## Matching a required maximum zone-centre phonon frequency without LO shift among crystals of the CdI2 type

Among 13 crystals of the CdI2 type, one with a maximum zone-centre phonon frequency without LO shift of 345.7 cm⁻¹, within 10.0 cm⁻¹, is sought. Calculations use r2SCAN+rVV10 in VASP 6.6.1, one candidate per run. The table lists the volume per atom of every candidate, taken from earlier calculations.

```json
[
  {"candidate": "HfS2", "volume per atom (Å³)": 22.243},
  {"candidate": "TiS2", "volume per atom (Å³)": 19.244},
  {"candidate": "CuBr2", "volume per atom (Å³)": 23.267},
  {"candidate": "ZrSe2", "volume per atom (Å³)": 25.677},
  {"candidate": "MnI2", "volume per atom (Å³)": 33.750},
  {"candidate": "TaSe2", "volume per atom (Å³)": 22.260},
  {"candidate": "SnS2", "volume per atom (Å³)": 23.032},
  {"candidate": "NiTe2", "volume per atom (Å³)": 22.667},
  {"candidate": "PdTe2", "volume per atom (Å³)": 24.577},
  {"candidate": "PtTe2", "volume per atom (Å³)": 25.050},
  {"candidate": "PbI2", "volume per atom (Å³)": 42.564},
  {"candidate": "VS2", "volume per atom (Å³)": 17.087},
  {"candidate": "PtO2", "volume per atom (Å³)": 11.381}
]
```

Among crystals of the CdI2 type, a larger volume per atom has mostly gone with a lower maximum zone-centre phonon frequency without LO shift in earlier results. The search uses this to choose candidates.

The search starts with CuBr2: maximum zone-centre phonon frequency without LO shift is 175.2 cm⁻¹. PtO2 follows, chosen for its smaller volume per atom of 11.381 Å³. Result: 572.5 cm⁻¹. From a straight line through the last two points, the target lies at a volume per atom of roughly 18.166 Å³. TiS2, with 19.244 Å³, comes closest and gives 380.1 cm⁻¹. A straight-line estimate gives a volume per atom of about 20.650 Å³. Of the remaining candidates, HfS2 at 22.243 Å³ is nearest. Result: 337.3 cm⁻¹. That meets the target within the tolerance. This crystal is the one sought, and the search ends here.